The task is to find, among 13 crystals of space group P2/m, a crystal with a shear modulus of 26.79 GPa. The tolerance is 4.00 GPa. The calculations use PET-OMat-S in UPET 0.3.1, one candidate at a time.

The formation energy of every candidate is known from earlier calculations. It is shown below.

| candidate | formation energy (eV/atom) |
|---|---|
| Y4Sc3AlN8 | −1.674 |
| CoNiCuAgSn4 | −0.063 |
| Co2CuAg3 | 0.355 |
| HfTi2CrN4 | −1.422 |
| TaNb2C3 | −0.563 |
| TiNb2CrN4 | −1.010 |
| Fe3Ni5 | −0.024 |
| Fe2NiPt | −0.089 |
| AlIn5Ni2 | 0.094 |
| Lu2Fe3Ru3Si4 | −0.594 |
| MgReS4 | −0.475 |
| WMo3 | −0.006 |
| Sc2AlInN4 | −1.121 |

Among crystals of space group P2/m, a higher formation energy mostly goes with a lower shear modulus. Earlier results show this. We use it to choose the next candidate. We start with MgReS4. The calculation gives 42.97 GPa. Since the result is too high, the next candidate has a higher formation energy. It is Fe2NiPt, whose formation energy is −0.089 eV/atom. The calculation gives 82.75 GPa. With Fe2NiPt, the value moved the wrong way. The rule of thumb does not hold here. The formation energy alone does not decide the result. We continue. Since the result is too high, the next candidate has a higher formation energy. It is Co2CuAg3, whose formation energy is 0.355 eV/atom. The calculation gives 28.56 GPa. This is within the tolerance of the target. This crystal is the one we were looking for.